### A target ionisation energy among films that contain sodium

The question is which of 12 films that contain sodium has an ionisation energy of 5.79 eV, within 0.10 eV. We calculate the ionisation energy one candidate at a time, with r2SCAN in VASP 6.6.1.

For each candidate the band gap is known from earlier calculations, and the values are as follows.

```
candidate        crystal structure    film  band gap (eV)
NaF(001)                 rock salt  11.4 Å           6.66
NaSbO2(001)                   C2/c  10.9 Å           2.03
NaMgF3(001)                   Pnma   8.0 Å           6.75
NaYS2(11-20)                  R-3m   3.9 Å           3.59
Na2S(111)             antifluorite   7.5 Å           2.97
NaNO2(110)                    Imm2  11.9 Å           2.79
NaLaO2(11-20)                 R-3m   7.2 Å           2.91
KNa2AsO4(100)                I-42m  11.5 Å           3.96
NaCuSe(100)                 P4/nmm   6.0 Å           0.68
Cs2NaInCl6(110)              Fm-3m  11.1 Å           3.57
Rb2NaCoF6(110)               Fm-3m   6.1 Å           1.03
Na5LiC6(010)                  Imm2  12.1 Å           3.74
```

In earlier results for films that contain sodium, the band gap and the ionisation energy mostly rise together: a larger band gap tends to come with a higher ionisation energy. This informs which candidate we take. The first candidate is KNa2AsO4(100), and its ionisation energy comes out as 6.58 eV. We are above the target, so we move to a smaller band gap and take NaLaO2(11-20) (2.91 eV). The result is 3.84 eV. A straight line through the last two results puts the target at a band gap of about 3.66 eV. Of the remaining candidates, NaYS2(11-20) comes nearest (3.59 eV), and it gives 5.85 eV. That matches the target of 5.79 eV, so this crystal is the one sought.